The question is which pressure gives Cr2MoO9 (P4/mmm) a lattice parameter c of 10.8684 Å, allowing a deviation of 0.0080 Å. I answer it with VASP, at the PBEsol level. Only the settings 0, 2.5, 5 and 10 GPa are open to calculation.

I start at 10 GPa and obtain 10.7617 Å. The value so far is too low. Since pressure usually shortens the lattice parameters, I move to 5 GPa, which gives 10.8350 Å. The linear estimate through the last two points is 2.7 GPa. Taking the nearest available setting, 2.5 GPa, I obtain 10.8736 Å. This result lies close enough to 10.8684 Å, and the search ends after three runs.